**Maximum zone-centre phonon frequency without LO shift as a selection criterion for crystals that contain sodium**

From a set of 15 crystals that contain sodium, a crystal with a maximum zone-centre phonon frequency without LO shift of 366.2 cm⁻¹ is sought, with a tolerance of 30.0 cm⁻¹. The maximum zone-centre phonon frequency without LO shift is computed for one candidate at a time using PBE in VASP 6.6.1.

The following table lists the candidates and their known mean atomic mass.

| candidate | mean atomic mass (u) |
|---|---|
| Na4BrN (P-6m2) | 30.98 |
| Na4CuAuP2 (C2/m) | 51.80 |
| NaAu (Fd-3m) | 109.98 |
| NaLaZr2O6 (I-42m) | 44.03 |
| Na4VSbAs4 (I222) | 56.44 |
| KNa2Cl3 (Immm) | 31.90 |
| NaScO2 (I4_1/amd) | 24.99 |
| Na2Sn2O3 (R-3m) | 47.34 |
| K2NaInAs2 (Ibam) | 60.97 |
| NaLiTe (P4/nmm) | 52.51 |
| NaAgO (I4/mmm) | 48.95 |
| NaPt2 (cubic Laves) | 137.72 |
| KNaTaNbO6 (Pmmm) | 43.19 |
| NaAgSe (I4/mmm) | 69.94 |
| NaLiTa2O6 (R3) | 48.78 |

The selection of candidates is guided by earlier results for crystals that contain sodium, in which a higher mean atomic mass mostly goes with a lower maximum zone-centre phonon frequency without LO shift.

1. The first candidate is NaPt2, whose maximum zone-centre phonon frequency without LO shift comes out as 232.1 cm⁻¹.
2. The value lies below the target. The search therefore moves to NaAu, whose mean atomic mass of 109.98 u is lower, and obtains 192.8 cm⁻¹.
3. The calculation for NaAu moves the result away from the target. Since this contradicts the rule of thumb, the mean atomic mass cannot be the only relevant factor. The search proceeds with the remaining candidates. As the result is too low, a candidate with a lower mean atomic mass is taken next. For NaAgSe (69.94 u), the calculation gives 236.9 cm⁻¹.
4. Since the result falls short of the target, the next candidate should have a lower mean atomic mass. Na4VSbAs4, at 56.44 u, is selected and yields 331.2 cm⁻¹.
5. Fitting a straight line to the last two points gives a mean atomic mass of roughly 51.43 u for the target. Among the candidates left, Na4CuAuP2, with 51.80 u, is closest. Its result is 338.7 cm⁻¹.

This is the crystal that was sought, and the search concludes here.